## Search over pressure for the target density of Ag3Sb (Cu3Au type)

The aim here is to find the pressure at which Ag3Sb (Cu3Au type) has a density of 10.4 g/cm³, to within 0.1 g/cm³. The runs were done with PBEsol in VASP 6.6.1. Calculations are available only at the following settings: 0, 5, 10, 15 and 20 GPa.

Starting from 0 GPa, the first result is 10.0 g/cm³. The value so far is too low. Since pressure raises the density, the next setting to try is 5 GPa, which gives 10.4 g/cm³. The search is finished: the result lies within the tolerance, reached in two runs.